Using PET-OMAD-S in UPET, the density of BaSrHf2O6 (P4/mmm) is calculated at several values of the biaxial strain in the (110) plane until it comes to 7.814 g/cm³, within 0.030 g/cm³. The available settings are -3, -1.5, 0, +1.5 and +3 %. Runs at other values are not possible.

A first calculation at 0 % gives 8.025 g/cm³. The value so far is too high. Since stretching a crystal usually lowers its density, the next setting should lie on the side that corrects this, so the next run uses +1.5 %. It gives 7.869 g/cm³. Not far enough yet. The next setting, +3 %, lies further in the same direction and gives 7.717 g/cm³. The best that the available settings offer is +1.5 %, with 7.869 g/cm³, and that is still outside the tolerance. The target 7.814 g/cm³ lies between the results for the neighbouring settings +1.5 % and +3 %. A straight line through those two results crosses the target at about +2.0 %.